## Selecting from crystals that contain indium by effective electron mass

We search 11 crystals that contain indium for an effective electron mass of 0.11 mₑ, within 0.02 mₑ, calculating one candidate at a time with PW91 in GPAW. For reference, the table lists the minimum direct gap of each candidate, taken from earlier calculations.

<table>
<tr><th>candidate</th><th>minimum direct gap (eV)</th></tr>
<tr><td>AlIn2N3 (I-4m2)</td><td>0.442</td></tr>
<tr><td>Sr2InAgO4 (P4/mmm)</td><td>1.689</td></tr>
<tr><td>GaInP2 (R3m)</td><td>0.503</td></tr>
<tr><td>InP (zinc blende)</td><td>0.437</td></tr>
<tr><td>ScAlInN3 (P3m1)</td><td>2.255</td></tr>
<tr><td>GaInO3 (R-3)</td><td>1.690</td></tr>
<tr><td>Ba2InAgO4 (P4/mmm)</td><td>1.492</td></tr>
<tr><td>AlIn2P3 (I-4m2)</td><td>1.133</td></tr>
<tr><td>AlGaInP3 (Imm2)</td><td>1.335</td></tr>
<tr><td>ScInN2 (R-3m)</td><td>2.396</td></tr>
<tr><td>Ca2InAgO4 (P4/mmm)</td><td>1.788</td></tr>
</table>

To decide which candidate to try, we rely on earlier results for crystals that contain indium, in which those with a larger minimum direct gap mostly also have a larger effective electron mass.

We start with GaInO3 and obtain an effective electron mass of 0.17 mₑ. That is too high, so the next candidate should have a smaller minimum direct gap: Ba2InAgO4, with 1.492 eV, which gives 0.27 mₑ. The result for Ba2InAgO4 moved away from the target, against the rule of thumb, so the minimum direct gap is not all that counts. The search continues nonetheless. Since the result is above the target, we turn to a crystal with a smaller minimum direct gap, namely AlIn2P3 (1.133 eV). It gives 0.10 mₑ. AlIn2P3 meets the target of 0.11 mₑ with 0.10 mₑ, after three runs.